## Matching a set band gap: survey of crystals that contain caesium

Which of 8 crystals that contain caesium has a band gap of 3.7 eV, within 0.2 eV? Candidates are calculated one by one, using r2SCAN in GPAW 26.7.0.

The following table gives the known mean atomic mass for every candidate.

\begin{tabular}{lrr}
\hline
candidate & structure & mean atomic mass (u) \\
\hline
Cs2TaNbO6 & Pmm2 & 63.6 \\
Cs3As & P6\_3/mmc & 118.4 \\
Cs3RbAu7Sn2 & R3m & 161.6 \\
CsPt2S3 & R-3m & 103.2 \\
Cs2NaInCl6 & Fm-3m & 61.6 \\
Cs4ZnHgCl8 & Pm & 77.2 \\
CsBr2F & P4/mmm & 77.9 \\
CsSbF6 & R-3 & 46.1 \\
\hline
\end{tabular}

Earlier results for crystals that contain caesium show that those with a higher mean atomic mass mostly have a smaller band gap. This guides the choice of candidates.

Cs3As was calculated first and gives 0.0 eV. The value falls short of the target. We therefore moved to Cs2NaInCl6, whose mean atomic mass is lower at 61.6 u, and obtained 3.8 eV. This crystal meets the requirement, and no further candidates need checking.